In this example we ask which of 11 crystals of space group P6_3/mmc that contain tin has a density of 6.64 g/cm³, within 0.40 g/cm³. The density is calculated for one candidate at a time, using r2SCAN in the unnamed plane-wave code.

Before we begin, we collect the known values of mean atomic mass for all candidates in a table.

| candidate | mean atomic mass (u) |
|---|---|
| Sn | 118.71 |
| LaNiSnH2 | 63.67 |
| Ti2Sn | 71.48 |
| BaSnS3 | 70.44 |
| Au3Sn | 177.41 |
| Ca2Sn | 66.29 |
| Cu2Sn3 | 96.64 |
| Pt3Sn | 175.99 |
| Zr2SnC | 78.29 |
| Sn2SN2 | 59.50 |
| Hf2SnC | 121.93 |

Earlier results for crystals of space group P6_3/mmc that contain tin show that those with a higher mean atomic mass mostly have a higher density. We use this trend to guide our choice.

To begin with, we calculate Hf2SnC and find a density of 11.69 g/cm³. This is too high, so we next choose a crystal with a lower mean atomic mass: BaSnS3, whose mean atomic mass is 70.44 u. It gives 4.47 g/cm³. From a straight line through the last two results we estimate a mean atomic mass of about 85.92 u. The best match among the remaining crystals is Zr2SnC (78.29 u), for which we find 7.19 g/cm³. Assuming a straight line through the two most recent points, the target should correspond to a mean atomic mass of about 76.70 u. We therefore calculate Ti2Sn, whose mean atomic mass of 71.48 u is closest, and obtain 6.54 g/cm³. This crystal therefore meets the target of 6.64 g/cm³, and the search is complete. It took four runs.